**Search among films with (11-20) faces for a target surface energy**

Sought: a crystal among 10 films with (11-20) faces whose surface energy is 0.6 J/m², within 0.1 J/m². The surface energy is obtained with PBEsol in SIESTA 5.4.2, for one candidate at a time. Values of the mean nearest-neighbour distance from earlier calculations are given below for all candidates.

| candidate | crystal structure | film | mean nearest-neighbour distance (Å) |
|---|---|---|---|
| InCuO2(11-20) | P3m1 | 7.0 Å | 1.9752 |
| Ca2NCl(11-20) | P-3m1 | 5.4 Å | 2.3632 |
| TlSbPBr(11-20) | R3m | 6.0 Å | 2.7443 |
| Cs3BrCl2(11-20) | P-3m1 | 9.9 Å | 3.3496 |
| InAlSb2(11-20) | R3m | 8.9 Å | 2.7154 |
| NbP(11-20) | WC type | 11.5 Å | 2.4952 |
| Li2F(11-20) | CdI2 type | 7.2 Å | 1.9147 |
| LiAlO2(11-20) | R-3m | 7.0 Å | 1.8872 |
| HfWN2(11-20) | P-6m2 | 5.5 Å | 2.1086 |
| Bi(11-20) | R-3m | 9.2 Å | 3.0547 |

For films with (11-20) faces, earlier results indicate that the surface energy mostly falls as the mean nearest-neighbour distance rises. Candidates were therefore chosen on this basis.

The calculation for the first candidate, LiAlO2(11-20), yields 2.5 J/m². The last value lies above the target. Moving to a larger mean nearest-neighbour distance, TlSbPBr(11-20) (2.7443 Å) is calculated, and 0.4 J/m² is obtained. The straight line through the two latest results indicates a mean nearest-neighbour distance of about 2.6627 Å. Among those left, InAlSb2(11-20), at 2.7154 Å, is nearest. It yields 0.5 J/m². The target of 0.6 J/m² is matched within the tolerance by this crystal, and the search was closed after three runs.